The aim is to find, among 9 crystals with the cubic perovskite structure that contain oxygen, a crystal with a shear modulus of 120.40 GPa, to within 3.00 GPa. Each candidate is calculated in turn with revPBE in SIESTA.

I start from the volumes per atom of the candidates, which earlier calculations provide:

| candidate | volume per atom (Å³) |
|---|---|
| GeSiO3 | 9.6 |
| BaTaO3 | 14.2 |
| ScInO3 | 13.7 |
| LaScO3 | 13.8 |
| CaSiO3 | 9.6 |
| SnSiO3 | 10.4 |
| ScGaO3 | 13.8 |
| SiPbO3 | 10.8 |
| BaZrO3 | 15.4 |

Earlier results for crystals with the cubic perovskite structure that contain oxygen show that those with a larger volume per atom mostly have a lower shear modulus. I use this to guide the choice.

Starting with LaScO3, I obtain 92.29 GPa.

Below the target, so the next candidate should have a smaller volume per atom. SiPbO3, at 10.8 Å³, gives 111.48 GPa.

Since the value falls short, I move to a smaller volume per atom and choose GeSiO3 (9.6 Å³). The result is 120.35 GPa.

This is the crystal I was looking for, so the search ends here.